### Determination of the biaxial strain in the (001) plane at which Zr3HfO8 (P-4m2) attains a prescribed volume per atom

For Zr3HfO8 (P-4m2), the biaxial strain in the (001) plane is sought at which the volume per atom equals 10.900 Å³ within a tolerance of 0.020 Å³. The calculations are done with PBEsol in Quantum ESPRESSO. The settings for which runs can be made are limited to -2.4, -1.6, -0.8 and 0 %. Values between or beyond these cannot be calculated.

The first run, at 0 %, gives 11.040 Å³. The result so far is too high, and since stretching a crystal usually gives it more volume, the setting -0.8 % is the appropriate next step. It gives 10.902 Å³. This result is acceptable within the tolerance, which ends the search.